The strain along [001] under uniaxial stress at which the uniaxial stress of Y2ScInN4 (C2/m) attains -3.20 GPa, within 0.70 GPa, was located by means of LDA calculations in CP2K. Runs are available at -2.4, -1.2, +1.2 and +2.4 % and at no other settings.

An initial calculation at -2.4 % returned -7.04 GPa. The value obtained so far was too low. Since more stretching needs more tensile stress, the next run used +1.2 %, which gave 3.29 GPa. The last two results, joined by a straight line, point to about -1.1 %. A calculation at the nearest available setting, -1.2 %, gave -3.45 GPa. With this value inside the tolerance, the search was concluded.

For reference, the runs described above are summarised below in chronological order.

| strain (%) | uniaxial stress (GPa) |
|---|---|
| -2.4 | -7.04 |
| 1.2 | 3.29 |
| -1.2 | -3.45 |